The maximum zone-centre phonon frequency without LO shift of ZrTiPd2Sn2 (P-4m2) depends on the pressure. We look for the setting that gives 240.0 cm⁻¹, within 1.0 cm⁻¹. Each run uses PBEsol in VASP. We can run the calculation only at 0, 2, 4 and 6 GPa.

The first run, at 0 GPa, gives 226.6 cm⁻¹.

With the first run placed at the extreme end of the range and its result too low, the search could only move in one direction. 2 GPa was therefore tried next, giving 232.8 cm⁻¹.

Fit a straight line to the last two points. It predicts the target at about 4.3 GPa. At 4 GPa, the nearest setting, we obtain 239.7 cm⁻¹.

This lies within the tolerance of the target, so the search ends.